Which of the crystals of space group Pm-3m has the wanted elastic constant C11

Goal: an elastic constant C11 of 578 GPa, with a tolerance of 20 GPa. Candidates: 13 crystals of space group Pm-3m. Method: PBEsol in the unnamed plane-wave code, one crystal per run.

For each candidate, earlier calculations have already given the mean nearest-neighbour distance:

```
candidate  mean nearest-neighbour distance (Å)
HfTi3CN3                                  2.16
HfV3N4                                    2.11
La3MgO                                    2.73
Fe8Co3Ni                                  2.33
Ca3SnO                                    2.58
Co3NiSi8                                  2.30
Y3AlO                                     2.53
Sr3NiO4                                   2.47
Hf3SiN4                                   2.24
Sn3PbS4                                   2.89
Sc3ZnO                                    2.33
Lu3MgO                                    2.52
Mg3InC                                    2.41
```

Earlier results for crystals of space group Pm-3m show that a larger mean nearest-neighbour distance mostly goes with a lower elastic constant C11. This guides the choice. First up: Mg3InC. Result: 121 GPa. To bring the value up, the next candidate has a smaller mean nearest-neighbour distance: HfV3N4 (2.11 Å). It returns 671 GPa. A straight line through the last two results puts the target at a mean nearest-neighbour distance of about 2.16 Å. Closest among those left is HfTi3CN3 (2.16 Å), which gives 638 GPa. The last two points suggest, on a straight line, a mean nearest-neighbour distance of about 2.25 Å. With 2.24 Å, Hf3SiN4 is the closest remaining choice, giving 507 GPa. No match was found. Given the rule that guided the search and the values found so far, the mean nearest-neighbour distance of the wanted crystal should fall between 2.16 Å and 2.24 Å. Every untried candidate lies outside that range. The nearest value came from HfTi3CN3, at 638 GPa.